# Crystals of three elements with a chosen transverse speed of sound

We search 9 crystals of three elements for a transverse speed of sound of 1.59 km/s, within 0.06 km/s. The calculations use SevenNet-l3i5 in SevenNet. One candidate is done at a time. Earlier calculations give the mean nearest-neighbour distance of each candidate:

```
candidate,mean nearest-neighbour distance (Å)
BiSbTe3 (Cc),2.93
KHgCl3 (cubic perovskite),2.89
FeRu2Sn (Heusler),2.68
CsAlS2 (C2/c),2.63
Cd4CF4 (I4/mmm),2.32
ZrPtGe (half-Heusler),2.69
Ta6FeNi (Pm-3),2.62
Al2RhRu (Pm),2.58
AlCoO3 (cubic perovskite),1.96
```

Earlier data on crystals of three elements help here. Those with a larger mean nearest-neighbour distance tend to have a lower transverse speed of sound. So the mean nearest-neighbour distance points to the next candidate. First candidate: Al2RhRu, giving 3.01 km/s. The result is above the target. So the next pick is BiSbTe3, with a larger mean nearest-neighbour distance of 2.93 Å. It gives 0.89 km/s. Draw a straight line through the last two results. The target falls at a mean nearest-neighbour distance of roughly 2.81 Å. Next: KHgCl3, with 2.89 Å. It gives 1.57 km/s. The tolerance is met, so this is the crystal we wanted.